Finding a crystal with a chosen minimum direct gap among crystals of four elements

Among 12 crystals of four elements, one with a minimum direct gap of 0.896 eV is wanted. Results within 0.100 eV count as a match. The minimum direct gap comes from LDA calculations in VASP 6.6.1, done for one candidate after another. Earlier calculations give the mean nearest-neighbour distance for every candidate. We collect them in the following table.

| candidate | mean nearest-neighbour distance (Å) |
|---|---|
| Mg2ZrSnO6 (P4/mmm) | 2.157 |
| ZnCdHgS3 (Imm2) | 2.410 |
| SiGe2SnO8 (Immm) | 1.846 |
| Mg4CdHgO6 (P2/m) | 2.128 |
| Al4InBN6 (P3m1) | 1.818 |
| NaLaSn2O6 (Fm-3m) | 2.164 |
| Sr2CdWO6 (I4/m) | 2.067 |
| La2LuNbO7 (Ama2) | 2.084 |
| ZnAg2GeS4 (I-4) | 2.299 |
| K2TaNbO6 (P4/mmm) | 2.141 |
| ScAlGa2O6 (R3) | 1.910 |
| BaCaZr2O6 (Pm) | 2.143 |

Earlier results for crystals of four elements show a trend. Those with a larger mean nearest-neighbour distance mostly have a smaller minimum direct gap. We use this to guide the choice.

For the first run, I chose BaCaZr2O6. Its calculated minimum direct gap is 3.355 eV. This result is too high. So the next candidate should have a larger mean nearest-neighbour distance. I chose ZnCdHgS3, with a mean nearest-neighbour distance of 2.410 Å. It gives 0.565 eV. The last result is below the target. So I looked for a smaller mean nearest-neighbour distance. ZnAg2GeS4 has a mean nearest-neighbour distance of 2.299 Å and gives 0.835 eV. This crystal meets the target. No further candidates need to be checked.